### Choosing a crystal with a set effective electron mass from a group of crystals that contain aluminium

This search looked for a crystal among 11 crystals that contain aluminium with an effective electron mass of 0.846 mₑ, within 0.010 mₑ. The effective electron mass was computed one candidate at a time, with HSE06 in VASP 6.6.1. For each candidate, the minimum direct gap was known from earlier calculations. The values were as follows.

| candidate | minimum direct gap (eV) |
|---|---|
| AlGa3Ag4Te8 (C2) | 1.346 |
| Na2AlGaS4 (I-4) | 4.324 |
| Al3CuAs2Te2 (P-4m2) | 1.617 |
| Ba2TaAlO6 (Fm-3m) | 5.192 |
| Al2AgAsSe2 (I-4m2) | 1.888 |
| LiAlCd2Te4 (I-42m) | 2.385 |
| AlCdAgTe3 (Cm) | 1.294 |
| NaAlTe2 (I-42d) | 3.110 |
| GaAlAs2 (P3m1) | 1.679 |
| ZnAlNO (Pmc2_1) | 3.855 |
| ZnAlPSe (R3m) | 3.085 |

For crystals that contain aluminium, earlier results had shown that a larger minimum direct gap mostly went with a larger effective electron mass. The next candidate was chosen with this in mind. The first candidate was Al3CuAs2Te2, with a calculated effective electron mass of 0.392 mₑ. To bring the value up, a candidate with a larger minimum direct gap was needed. The choice was Na2AlGaS4, at 4.324 eV, and its result was 0.299 mₑ. The result for Na2AlGaS4 moved away from the target, against the rule of thumb, which showed that the minimum direct gap was not all that mattered. The search continued. Since the result was below the target, I moved to a larger minimum direct gap and took Ba2TaAlO6 (5.192 eV). This gave 0.841 mₑ. The result was within the tolerance, so this crystal was the one looked for.